Among 11 crystals with the zinc-blende structure, we look for a density of 4.285 g/cm³, within 0.200 g/cm³, by computing one candidate at a time with PBEsol in the unnamed plane-wave code. The table below lists the mean atomic mass, which we know in advance for all candidates.

```json
[
  {"candidate": "InSb", "mean atomic mass (u)": 118.3},
  {"candidate": "AgI", "mean atomic mass (u)": 117.4},
  {"candidate": "BaO", "mean atomic mass (u)": 76.7},
  {"candidate": "MnS", "mean atomic mass (u)": 43.5},
  {"candidate": "GaSb", "mean atomic mass (u)": 95.7},
  {"candidate": "VN", "mean atomic mass (u)": 32.5},
  {"candidate": "WSi", "mean atomic mass (u)": 106.0},
  {"candidate": "ScAs", "mean atomic mass (u)": 59.9},
  {"candidate": "GaIn", "mean atomic mass (u)": 92.3},
  {"candidate": "YbO", "mean atomic mass (u)": 94.5},
  {"candidate": "HgTe", "mean atomic mass (u)": 164.1}
]
```

In earlier results for crystals with the zinc-blende structure, crystals with a higher mean atomic mass mostly show a higher density. The search relies on this trend.

AgI comes first, with a calculated density of 5.812 g/cm³. This is too high, so we turn to a crystal with a lower mean atomic mass: GaIn, with a mean atomic mass of 92.3 u, gives 5.220 g/cm³. A straight line through the last two results puts the target at a mean atomic mass of about 52.7 u. Of the remaining candidates, ScAs comes closest (59.9 u) and gives 3.615 g/cm³. A linear estimate from the last two results places the target near a mean atomic mass of 73.4 u. The nearest remaining candidate, BaO with 76.7 u, yields 5.058 g/cm³. After four runs, we close the search without a suitable crystal. To meet the target of 4.285 g/cm³, the crystal needs a mean atomic mass between 59.9 u and 76.7 u according to the data and the search rule. No remaining candidate falls in this interval, and ScAs comes closest at 3.615 g/cm³.